Change in volume per atom of Ta2NbW2C5 (R-3m) as a function of pressure

Calculations with PBEsol in VASP are used to locate the pressure at which the change in volume per atom of Ta2NbW2C5 (R-3m) equals -1.4 % to within 0.1 %. Runs are available only at 2.5, 5, 7.5 and 10 GPa.

We begin at 7.5 GPa and obtain -2.0 %. Since the result lies below the target and the direction of change is not yet known, a second run follows at 2.5 GPa: -0.7 %. The last two results, joined by a straight line, point to about 5.2 GPa. We run the nearest available setting, 5 GPa, and obtain -1.4 %. This meets the target of -1.4 % within the allowed deviation. No further runs are needed.